The thickness of a film with (110) faces required for a set electron affinity in InP (zinc blende)

For InP (zinc blende), the electron affinity depends on the thickness of a film with (110) faces. Using PBEsol in VASP 6.6.1, we search for the thickness of a film with (110) faces that gives 4.308 eV, within 0.030 eV. Consider only 4.2, 10.4, 16.6 and 22.9 Å, since runs at any other setting are not possible here.

At 10.4 Å, the calculation yields 4.192 eV. Since the value is too low and one run does not fix the direction, a second point is taken at 22.9 Å. It gives 4.288 eV. The result is within the tolerance of the target value, so no further run is needed. The search took two runs.